# Screening crystals of space group P6_3/mmc by density

We search 9 crystals of space group P6_3/mmc for a density of 6.1 g/cm³ within 0.3 g/cm³, computing one candidate at a time with PBEsol in Quantum ESPRESSO 7.5.

The table gives the mean atomic mass, already known, for every candidate.

\begin{tabular}{lr}
\hline
candidate & mean atomic mass (u) \\
\hline
Ti3GeC2 & 40.0 \\
Ba3ZrRu2O9 & 56.6 \\
GaInSe3 & 84.3 \\
GaInO3 & 46.5 \\
LaIr3SiGe & 136.0 \\
GaInS3 & 56.1 \\
CaHgAs & 105.2 \\
Ir2Si & 137.5 \\
LaCuPb & 136.6 \\
\hline
\end{tabular}

Past results for crystals of space group P6_3/mmc guide the search. In these crystals a higher mean atomic mass mostly means a higher density. The search begins with LaCuPb. The calculation yields a density of 9.2 g/cm³. To bring the value down, you take CaHgAs, with a lower mean atomic mass (105.2 u), and obtain 7.5 g/cm³. A linear estimate from the last two results points to a mean atomic mass near 79.3 u. The closest remaining candidate is GaInSe3 (84.3 u), which yields 5.7 g/cm³. None of the untried candidates has a mean atomic mass between 84.3 u and 105.2 u, the range that the results and the search rule point to. The search therefore ends without a match after three runs. The closest value comes from GaInSe3: 5.7 g/cm³.